The mean nearest-neighbour distance of crystals of space group P-6m2 and the selection of a candidate

The search covered 15 crystals of space group P-6m2, and the aim was a mean nearest-neighbour distance of 2.15 Å, within 0.03 Å. The mean nearest-neighbour distance was obtained for each candidate in turn with PET-OMat-S in UPET. The table below lists the mean atomic mass of the candidates, which was known before the search began.

```
candidate    mean atomic mass (u)
Co3Ni                        58.9
RhRu3                       101.5
Mn2BiSb                     110.2
Cu3SbP                       68.7
HfNi6Si3Ge3                  64.1
Cd3Ge3B2C2                   60.1
LaSc7                        56.7
Sc5GaN6                      31.5
AgAu4Sb                     169.6
AlCu6Sn                      65.9
Zr2Hf2CN3                    74.2
Ru9Re                       109.6
VCo2Ir2Ge                   104.3
Cr4AlGeC2                    41.5
TaZnN2                       68.6
```

For crystals of space group P-6m2, earlier work had found that the mean nearest-neighbour distance tended to be larger when the mean atomic mass was higher. This served as a guide in choosing candidates.

For VCo2Ir2Ge, the first candidate, the mean nearest-neighbour distance was 2.46 Å. The value lay above the target. The next candidate therefore had a lower mean atomic mass: Cu3SbP, with 68.7 u, which gave 2.30 Å. A straight line through the last two results put the target at a mean atomic mass of about 35.3 u. Of the candidates left, Sc5GaN6 came nearest, at 31.5 u, and it gave 2.13 Å. It was thus the crystal that had been looked for, with a result matching the target of 2.15 Å.